Calculations with LDA in CP2K, done one candidate at a time, are used to find which of 11 crystals that contain magnesium has a density of states near the Fermi level of 0.39 states/eV per atom within 0.01 states/eV per atom. Structural relaxation preceded these calculations and was done with PBE.

Known values of mean atomic mass for all candidates are listed below.

| candidate | mean atomic mass (u) |
|---|---|
| MgMn2Al4Ni (Pmmm) | 37.60 |
| MgAg2 (C2/m) | 80.02 |
| Mg4CdAg5 (P4/mmm) | 74.90 |
| MgFeO2 (R-3m) | 28.04 |
| Mg4CuO5 (R-3m) | 24.08 |
| Mg2Zn (C2/c) | 38.00 |
| Mg6AlSn (P-6m2) | 36.44 |
| Mg2Mn2N (P4/mmm) | 34.50 |
| MgFeB4 (P6/mmm) | 20.57 |
| MgCd (Pmma) | 68.36 |
| MgCuSn (half-Heusler) | 68.85 |

Earlier results for crystals that contain magnesium show that those with a higher mean atomic mass mostly have a lower density of states near the Fermi level. This guides the choice among the candidates. MgCuSn comes first. Its density of states near the Fermi level is 0.33 states/eV per atom. With the result too low, MgCd is chosen for its lower mean atomic mass of 68.36 u. It returns 0.34 states/eV per atom. Since the result falls short of the target, Mg2Zn follows, its mean atomic mass being lower at 38.00 u. The result is 0.30 states/eV per atom. The result for Mg2Zn moved away from the target, against the rule of thumb, so the mean atomic mass is not all that counts. With the result too low, Mg4CuO5 is chosen for its lower mean atomic mass of 24.08 u. It returns 0.39 states/eV per atom. This is the crystal the search was looking for, found after four runs.